The target is a volume per atom of 8.061 Å³ for SiO2 (rutile), with an accepted deviation of 0.010 Å³. The required strain along [110] under uniaxial stress is found from a series of PBEsol calculations in SIESTA. The available settings are limited to -1.2, 0, +1.2 and +2.4 %, and no runs are possible at other values.

A first calculation at 0 % yields 7.901 Å³.

So far the result is too low. It is known that stretching a crystal usually gives it more volume. The search is therefore moved to +2.4 %, and 8.059 Å³ is obtained. This result is accepted as within the tolerance, and the search is concluded.